**Finding the biaxial strain in the (010) plane at which WMoSi2Ge2 (Cm) reaches a target volume per atom**

In this protocol the biaxial strain in the (010) plane is varied until the volume per atom of WMoSi2Ge2 (Cm), calculated with PBE in VASP 6.6.1, matches 13.91 Å³ within 0.03 Å³. Within the present set of calculations, the setting can take only the values -3, -2, -1 and 0 %, and values in between are not accessible.

Starting at −2 %, we obtain 14.10 Å³.

As the current result is too high and stretching a crystal usually gives it more volume, the search continues on the side this indicates, with −3 %. That run gives 13.90 Å³.

Since this falls inside the tolerance, the search ends, after two runs in total.